Finding the biaxial strain in the (100) plane at which AlCuSe2 (I-42d) reaches a set minimum direct gap

Sought is the biaxial strain in the (100) plane that brings the minimum direct gap of AlCuSe2 (I-42d) to 1.579 eV, to within 0.008 eV, as calculated with r2SCAN+D3(BJ) in GPAW. The crystal structures were relaxed beforehand with another method, r2SCAN. The setting must be one of -2, -1, 0, +1 and +2 %, as no other runs are possible.

At 0 %, the first run gives 1.501 eV. Since the value is too low and a single run gives no direction, a second run follows at +2 %, with 1.420 eV. Next comes -2 %, the available setting nearest to -1.9 %, where a straight line through the last two runs reaches the target. It gives 1.579 eV. The search therefore ends here, after three runs, with a result close enough to 1.579 eV.